# Reaching a set mean nearest-neighbour distance in ZrHfTi2O8 (P-4m2) by adjusting the biaxial strain in the (110) plane

At which biaxial strain in the (110) plane does the mean nearest-neighbour distance of ZrHfTi2O8 (P-4m2) come to 1.973 Å, within 0.001 Å? Calculations with PET-OMAD-S in UPET 0.3.1 answer this. No values are stored for settings other than -2.4, -1.6, -0.8 and 0 %.

The search opens with a run at 0 %, which gives 1.978 Å. The value so far is too high. Since stretching a crystal usually moves its atoms apart, the next run uses -1.6 %, which gives 1.969 Å.

A straight line through the last two runs reaches the target at about -0.89 %. The nearest available setting is -0.8 %, which gives 1.973 Å. This meets the target: at -0.8 % the value is 1.973 Å, close enough to 1.973 Å, after three runs in all.